We look for the biaxial strain in the (0001) plane at which the band gap of MgZnO2 (R-3m) reaches 2.39 eV within 0.01 eV, and answer this with PBE calculations in Quantum ESPRESSO. Only the settings -1.5, -0.75, 0, +0.75 and +1.5 % are open to calculation.

At -1.5 %, the first run yields 2.53 eV. A first result above the target at the outermost setting leaves only one direction open. The search therefore turns to -0.75 % and finds 2.49 eV. This moves toward the target without reaching it, so the next run lies further on, at +0.75 %. It gives 2.39 eV. This lies within the tolerance of the target, so the search ends.